The aim here is to find the biaxial strain in the (0001) plane for which Nb2SeS3 (P3m1) has a volume per atom of 19.0 Å³, to within 0.1 Å³. Calculations were carried out with GPAW at the PBE+D3(BJ) level. Runs are available at -2, -1, 0, +1 and +2 % and at no other settings.

The initial setting of 0 % results in 19.3 Å³.

Because stretching a crystal usually gives it more volume, a result that is too high points towards -2 %. The calculation at that setting gives 18.7 Å³.

From the last two runs, a linear estimate puts the target at approximately -1.0 %. At -1 %, the closest available setting, the value is 19.0 Å³.

As this falls within the tolerance, the search stops, having taken three runs in total.